### Choosing one of the crystals of space group I4/mmm by its band gap

Among 10 crystals of space group I4/mmm, I searched for the one whose band gap is 2.13 eV, with a tolerance of 0.10 eV. I calculated the band gap for each candidate in turn using PBE in FLEUR. The atomic positions and cell shapes come from a relaxation that I had done before with LDA.

The table below lists the mean atomic mass of each candidate, which was already known.

```
candidate  mean atomic mass (u)
In4Ag3                    111.8
Sr2TiO4                    41.0
Cd5SeS4                    76.9
Mg5SeS4                    32.9
Cs2HgF4                    77.5
W4N3                      111.1
In4Au3                    150.0
BaAl4                      49.1
GeO2                       34.9
TiO2                       26.6
```

I chose the next candidate based on earlier results for crystals of space group I4/mmm, where a higher mean atomic mass usually comes with a smaller band gap.

I began the search with In4Ag3 and obtained 0.00 eV.

This was too low, so I chose a crystal with a lower mean atomic mass next: GeO2, whose mean atomic mass is 34.9 u. It gave 2.60 eV.

From a linear estimate based on the last two results, the target should lie near a mean atomic mass of 48.8 u. The closest remaining candidate was BaAl4, at 49.1 u, which gave 0.00 eV.

A linear estimate from the last two results pointed to a mean atomic mass of about 37.5 u. I picked Sr2TiO4, with 41.0 u, as the closest remaining crystal and obtained 2.10 eV.

This crystal is the one I was looking for, so the search ended there.